The question is which of 12 gallium-doped crystals has a substitution energy of 1.6 eV to within 0.1 eV. The substitution energy is obtained candidate by candidate from PBEsol calculations in VASP.

Earlier calculations provide the distance to the site's neighbours for each of the candidates, which we collect in the table below.

| candidate | crystal structure | defect | mean distance to neighbours (Å) |
|---|---|---|---|
| Li2CdAu | Heusler | Ga-doped, cell of 32 atoms | 2.666 |
| Cs2SiSe4 | C2/m | Ga-doped, cell of 28 atoms | 2.413 |
| Zr2HfSiO8 | I-4 | Ga-doped, cell of 48 atoms | 1.853 |
| Al6CuPt | P4/mmm | Ga-doped, cell of 32 atoms | 2.864 |
| HfSiC2 | R3m | Ga-doped, cell of 28 atoms | 2.129 |
| Al2PN | P3m1 | Ga-doped, −0.5% biaxial strain in the (0001) plane, cell of 36 atoms | 2.119 |
| MgO | wurtzite | Ga-doped, cell of 36 atoms | 1.913 |
| MgSnO3 | R-3 | Ga-doped, cell of 40 atoms | 2.058 |
| Al2O3 | R-3c | Ga-doped, cell of 40 atoms | 1.982 |
| Al3Ni | Pmmm | Ga-doped, cell of 32 atoms | 2.756 |
| Si3GeSnC3 | P3m1 | Ga-doped, cell of 32 atoms | 2.295 |
| CdS | I4/mmm | Ga-doped, +3% biaxial strain in the (001) plane, cell of 32 atoms | 2.583 |

Earlier results for gallium-doped crystals show that those with a larger distance to the site's neighbours mostly have a lower substitution energy, and we use this to guide the choice of the next candidate.

The first candidate is Ga-doped Al3Ni, whose substitution energy comes out at 0.0 eV.

The result is too low, so we pick Ga-doped Cs2SiSe4, which has a smaller distance to the site's neighbours of 2.413 Å. Its calculation gives 0.9 eV.

On a straight line through the last two points, the target corresponds to a distance to the site's neighbours of about 2.146 Å. We therefore take Ga-doped HfSiC2, whose distance to the site's neighbours of 2.129 Å is the closest left, and obtain 1.6 eV.

We have therefore found the crystal in question and can stop here.